The aim of this search is to find the share of Ti replaced by Hf at which the lattice parameter a of Ti3Nb2C2N3 (Imm2) reaches 3.1796 Å, within 0.0060 Å. Each setting is checked by a calculation with PBEsol in VASP 6.6.1. The available settings are 0, 33.3, 66.7 and 100 %, and runs at any other setting are not possible.

At 33.3 %, the starting point, the result is 3.0892 Å. The value lies below the target. Since one run alone does not reveal the direction, a second run is made at 0 %, which gives 3.0481 Å.

The last step moved the value the wrong way, so the next run is at 66.7 %, on the other side, and gives 3.1380 Å. The linear estimate from the last two runs is about 98 %. Taking the nearest available setting, 100 %, the calculation gives 3.1754 Å. This meets the target within the allowed tolerance, and the search ends with four runs in total.

Each run mentioned above appears in the table below, listed in the order of execution.

```
share replaced (%)   a (Å)
33.3                3.0892
0                   3.0481
66.7                3.1380
100                 3.1754
```